Selecting from crystals that contain tellurium by volume per atom

Among 12 crystals that contain tellurium, we look for a volume per atom of 12.568 Å³, allowing a tolerance of 0.700 Å³. The volume per atom is computed with PBE in the unnamed code, one candidate at a time.

The following table gives the mean atomic mass, which is known for all candidates.

```
candidate     structure  mean atomic mass (u)
Sr2NiTeO6        P4/mcc                  45.8
SnTeO5             Pnma                  46.6
NdTe          rock salt                 135.9
CdHg2Te3           P3m1                 149.4
B2Te5              I4/m                  94.2
LiIn2CuTe4          I-4                 101.3
Zn7CdTeSe3S4         Pm                  66.4
NaSc2CuTe4       P4/mmm                  85.9
RuTe2              Pa-3                 118.8
BaTe          rock salt                 132.5
ZnSnPb4Te6        P-3m1                 148.2
Ta4InTe4Se4       F-43m                 128.1
```

For crystals that contain tellurium, earlier results indicate that the volume per atom is mostly larger when the mean atomic mass is higher. The search makes use of this.

A first calculation for Zn7CdTeSe3S4 yields 23.248 Å³.

With the result above the target, we continue with Sr2NiTeO6, whose mean atomic mass is lower at 45.8 u. It gives 12.944 Å³.

The search thus ends with this crystal, which meets the target within the tolerance.